Sought is the strain along [100] under uniaxial stress that brings the volume per atom of In8Sb6AsP (Imm2) to 33.01 Å³, to within 0.02 Å³, as calculated with r2SCAN in VASP. Results can be obtained for -0.75, 0, +0.75 and +1.5 %, and for no other settings.

Starting at +0.75 %, the result is 33.22 Å³. So far the result is too high, and stretching a crystal usually gives it more volume. This points to -0.75 % as the next setting. It gives 33.01 Å³. Since this lies within the tolerance of the target value, no further runs are needed.